Among 10 films that contain sulfur, one with an electron affinity within 0.060 eV of 2.908 eV is sought. Calculations with PBE in GPAW 26.7.0 are run for one candidate at a time. Earlier calculations give the band gap for every candidate, as listed here.

<table>
<tr><th>candidate</th><th>crystal structure</th><th>film</th><th>band gap (eV)</th></tr>
<tr><td>PdSeS(100)</td><td>Pca2_1</td><td>5.8 Å</td><td>0.7</td></tr>
<tr><td>Cd3TeSeS(010)</td><td>Imm2</td><td>6.6 Å</td><td>1.2</td></tr>
<tr><td>Bi2SO2(101)</td><td>I4/mmm</td><td>7.4 Å</td><td>2.0</td></tr>
<tr><td>TaTlS3(010)</td><td>Pnma</td><td>5.3 Å</td><td>1.3</td></tr>
<tr><td>GaAuTeS(11-20)</td><td>R3m</td><td>6.4 Å</td><td>0.5</td></tr>
<tr><td>Pb5TeS4(010)</td><td>C2/m</td><td>4.3 Å</td><td>1.6</td></tr>
<tr><td>Cd3SeS2(11-20)</td><td>P3m1</td><td>4.3 Å</td><td>2.0</td></tr>
<tr><td>Na4SnS4(001)</td><td>P-42_1c</td><td>14.0 Å</td><td>2.0</td></tr>
<tr><td>MnCdS2(11-20)</td><td>R3m</td><td>8.2 Å</td><td>0.6</td></tr>
<tr><td>CuSbS2(010)</td><td>Pnma</td><td>9.6 Å</td><td>0.7</td></tr>
</table>

For films that contain sulfur, earlier results suggest that the electron affinity is mostly smaller where the band gap is larger. Candidates are chosen with this in mind.

The first candidate is CuSbS2(010), and its electron affinity comes out as 4.319 eV. The result exceeds the target. Moving to a larger band gap, the next candidate is Bi2SO2(101) (2.0 eV), which gives 2.929 eV. With this result, the search has found its crystal.